Objective: a lattice parameter a of 5.286 Å ± 0.004 Å for CoPtSi2 (Pm), reached by adjusting the pressure. Method: PET-OMat-S, run in UPET 0.3.1. Calculations are restricted to the settings 0, 3, 6 and 12 GPa.

The first run, at 0 GPa, gives 5.308 Å. The result so far is too high, and pressure usually shortens the lattice parameters. On that basis the search continues with 3 GPa, which returns 5.286 Å. That meets the target of 5.286 Å within the set tolerance, so no further runs are needed.